We search 15 crystals of two elements for one with an isotopically pure lattice thermal conductivity at 300 K of 39 W/(m K), within 8 W/(m K), and calculate each candidate in turn with PBEsol in VASP 6.6.1.

Earlier calculations give the Debye temperature for every candidate, as the following table shows.

| candidate | structure | elastic Debye temperature (K) |
|---|---|---|
| SnS2 | Fd-3m | 288.19 |
| SrBr2 | fluorite | 171.97 |
| ZnS | P6_3mc | 355.55 |
| SrO | rock salt | 441.38 |
| CaS | rock salt | 462.78 |
| GeO2 | I-42d | 284.15 |
| BeS | zinc blende | 713.50 |
| K2Pt | antifluorite | 136.97 |
| Ga2O3 | C2/m | 533.07 |
| Si7Sn | P-4m2 | 498.05 |
| Si7C | I-42m | 693.54 |
| ScN | P6_3/mmc | 615.57 |
| Li3Bi | Fm-3m | 264.07 |
| CdS | P6_3mc | 219.64 |
| SiC7 | P-43m | 1723.27 |

Earlier results for crystals of two elements show that those with a higher Debye temperature mostly have a higher isotopically pure lattice thermal conductivity at 300 K. We use this to guide the choice.

We begin with SiC7 and obtain an isotopically pure lattice thermal conductivity at 300 K of 306 W/(m K). The result is too high. Next comes Si7Sn, whose Debye temperature is lower at 498.05 K, and it yields 36 W/(m K). This crystal matches the target of 39 W/(m K), and the search ends.